Calculations with HSE06 in VASP, performed for one candidate at a time, were used to find which of 11 crystals of space group I4_1/amd has a band gap of 1.1 eV, within 0.2 eV. For the geometries, we relied on an earlier relaxation with PBEsol. Each candidate's mean atomic mass, known in advance, appears in the table below.

```
candidate  mean atomic mass (u)
HfSiO4                       45
ScNO4                        20
SbO2                         51
LiInSe2                      70
HfTiO4                       48
ScSbO4                       38
SiGe2                        58
LuNbO4                       55
LaPO4                        39
ScPO4                        23
ScAsO4                       31
```

In earlier results for crystals of space group I4_1/amd, those with a higher mean atomic mass were mostly found to have a smaller band gap, and the candidates were selected accordingly.

1. The first candidate, ScAsO4, gives a band gap of 5.6 eV.
2. Next, SiGe2 was chosen for its higher mean atomic mass of 58 u, since the previous value was too high. It yields 1.1 eV.

This crystal is therefore the one sought, and the search ended after two runs.